## Setting the volume per atom of GaSe (R3m) by varying the strain along [1-100] under uniaxial stress

Using SevenNet 0.13.0 with SevenNet-l3i5+D3(BJ), runs at several settings were made to find the strain along [1-100] under uniaxial stress at which the volume per atom of GaSe (R3m) is 24.47 Å³, within 0.02 Å³. Only the settings -2, -1, 0, +1 and +2 % were available for the runs.

A first run was made at -1 % and gave 24.43 Å³. Physics gives a clear hint here: stretching a crystal usually gives it more volume. With the value too low, the next setting to try was 0 %, and it produced 24.54 Å³. Neither -1 % nor 0 % meets the tolerance, although the target of 24.47 Å³ lies between their results and the two settings are neighbours. The closest result is 24.43 Å³, from -1 %. Drawing a straight line between both results gives about -0.6 % for the target.